The search covers 9 films that contain phosphorus, looking for one with an ionisation energy of 6.19 eV, within 0.03 eV. Each candidate is calculated separately with HSE06@PBE in GPAW. The atomic positions and cell shapes were taken from PBEsol relaxations done beforehand.

The table shows the band gap for every candidate, taken from earlier calculations.

| candidate | crystal structure | film | band gap (eV) |
|---|---|---|---|
| B4PN3(010) | Cm | 5.4 Å | 3.83 |
| BaP2C(10-10) | R-3m | 9.0 Å | 1.41 |
| AlGa2P3(100) | I-4m2 | 5.8 Å | 1.08 |
| In2AsP(11-20) | R3m | 6.3 Å | 1.00 |
| AlInP2(11-20) | R3m | 4.0 Å | 2.74 |
| ZnSnP2(110) | I-42d | 6.0 Å | 0.68 |
| Ga4InAs2P3(010) | Cm | 5.9 Å | 0.96 |
| Al2AsP(11-20) | P3m1 | 15.7 Å | 2.26 |
| AlBP2(11-20) | P3m1 | 7.0 Å | 1.90 |

A pattern from earlier results for films that contain phosphorus helps here: those whose band gap is larger mostly have an ionisation energy that is higher. The first candidate is BaP2C(10-10), with an ionisation energy of 4.77 eV. The result is too low. Aiming higher, we pick a candidate with a larger band gap, namely B4PN3(010) with 3.83 eV, and obtain 6.41 eV. That is too high, so the next candidate should have a smaller band gap: Al2AsP(11-20), at 2.26 eV. It gives 5.83 eV. The value is below the target, so the next choice is AlInP2(11-20), with a larger band gap of 2.74 eV, and it gives 6.18 eV. This is the crystal the search was looking for, found after four runs.